**Selecting one of the crystals that contain tellurium by its band gap**

Our task is to find, among 14 crystals that contain tellurium, a crystal whose band gap equals 3.8 eV within 0.1 eV. Calculations with HSE06@PBE in GPAW are carried out for one candidate at a time. The crystal structures used here had previously been relaxed with PBE.

For all candidates, the mean atomic mass is known in advance. The values are as follows.

| candidate | structure | mean atomic mass (u) |
|---|---|---|
| Zn4TeSe2S | I-4 | 72.4 |
| Ge3SnTe2SeS | Pm | 87.9 |
| TlAgTe | Pnma | 146.6 |
| AlAgTeSe | Cc | 85.4 |
| MgZn3Te4 | P-43m | 91.4 |
| HgWTeO6 | P-42_1m | 67.6 |
| Te7Se2 | P1 | 116.8 |
| Cd6Te3Se2S | Cm | 103.9 |
| LiInTeSe | I2_12_12_1 | 82.1 |
| Zn6Cd2Te2SeS5 | Cmm2 | 69.5 |
| ZnCd2TeSe2 | Imm2 | 96.0 |
| Pb2TeSe | P4/mmm | 155.2 |
| ZnCd3Te2Se2 | P3m1 | 102.0 |
| Be4CdTe4S | Imm2 | 69.1 |

Since earlier results for crystals that contain tellurium show that a higher mean atomic mass mostly accompanies a smaller band gap, we let the mean atomic mass guide the choice.

We begin with ZnCd3Te2Se2, for which the calculation gives 0.9 eV.

The value lies below the target, which points to a crystal with a lower mean atomic mass. For HgWTeO6, with 67.6 u, the result is 3.8 eV.

This meets the requirement, and the search is complete after two runs.